Which of 8 crystals that contain oxygen has a Fermi velocity of 2.82 ×10⁵ m/s, within 0.10 ×10⁵ m/s? Candidates are calculated one after another with optB86b-vdW, run in VASP 6.6.1. Values of volume per atom from earlier calculations are given for each candidate in the table below.

| candidate | structure | volume per atom (Å³) |
|---|---|---|
| CdCuO2 | R3m | 13.796 |
| CoO | rock salt | 9.152 |
| CdO | rock salt | 13.284 |
| CoPtO2 | R-3m | 10.322 |
| CuPtSeO | R3m | 14.417 |
| TcO2 | fluorite | 9.430 |
| ZnPtSeO | R3m | 15.299 |
| CoPtSeO | R3m | 13.918 |

Among crystals that contain oxygen, a larger volume per atom has mostly gone with a higher Fermi velocity in earlier results. The choice is guided by this.

For CdCuO2, taken first, the Fermi velocity is 1.93 ×10⁵ m/s.

Too low. Next comes ZnPtSeO, whose volume per atom is larger (15.299 Å³). Result: 5.35 ×10⁵ m/s.

Linear estimate: a volume per atom of about 14.187 Å³. Nearest remaining candidate: CuPtSeO, at 14.417 Å³. Result: 3.77 ×10⁵ m/s.

A straight line through the last two results puts the target at a volume per atom of about 13.887 Å³. Of those left, CoPtSeO comes nearest (13.918 Å³) and gives 2.85 ×10⁵ m/s.

The target of 2.82 ×10⁵ m/s is met by this crystal. The search is complete after four runs.